Screening crystals of space group P6_3 by effective electron mass

This search looks for a crystal among 15 crystals of space group P6_3 whose effective electron mass comes to 0.94 mₑ, to within 0.02 mₑ. Each is calculated in turn with PBEsol in VASP 6.6.1.

Band gap of the candidates, from earlier calculations:

```
candidate  band gap (eV)
NaAlSiO4            4.06
KScSiO4             4.29
RbAlSiO4            4.57
CsAlSiO4            4.73
KAlSiO4             4.53
ScI3O9              3.21
GeSnO4              2.45
KGaSiO4             3.96
KGaSnO4             2.28
La3AgGeS7           1.83
Y3GaCdS7            2.06
Y3AlCdS7            2.13
SnSiO4              3.04
La3AgSiS7           1.80
LuH3O3              3.78
```

The choice follows a trend seen before in crystals of space group P6_3. A larger band gap there mostly means a smaller effective electron mass.

1. Starting point SnSiO4, result 0.58 mₑ.
2. The result is below target, so La3AgSiS7, with a smaller band gap of 1.80 eV, is next. It gives 0.96 mₑ.

This crystal is the one the search was looking for.